Which of the crystals of space group Cm has the wanted band gap

This search goes through 9 crystals of space group Cm to find one whose band gap is 3.0 eV, within 0.2 eV. Candidates are run one at a time with r2SCAN in VASP. We did not relax the structures with the same method: that step was done with PBE. Each candidate's mean atomic mass is known in advance. The values are:

```
candidate   mean atomic mass (u)
MgBeO2                        16
Y2ScAlO6                      35
Ta2AsP                       117
La2TaPO8                      51
TaNbC2                        74
Al3Ga4InN8                    37
MgSnBi2O6                     66
InBSb2                        92
AlGa2N3                       35
```

In earlier results for crystals of space group Cm, the band gap has mostly been smaller where the mean atomic mass is higher, so the mean atomic mass serves as a guide for picking candidates. First up is Y2ScAlO6, with a result of 4.3 eV. The target lies below this result, so the search continues with La2TaPO8, which has a higher mean atomic mass of 51 u. It yields 2.9 eV. This is the crystal the search was looking for.